The goal is to find the biaxial strain in the (001) plane at which the volume per atom of SiC (Imm2) comes to 10.291 Å³, give or take 0.030 Å³. The tool for this is PBEsol, run in SIESTA. The calculations could be run only at -4.5, -3, -1.5 and 0 %.

We start at −1.5 %. The result is 10.743 Å³.

So far the value is too high. Physics tells us that stretching a crystal usually gives it more volume. That points the search toward −3 %. The run there gives 10.518 Å³.

By a linear estimate, the target lies near −4.5 %. The next run uses the closest setting, −4.5 %. It returns 10.301 Å³.

That is within the tolerance, so the search ends here.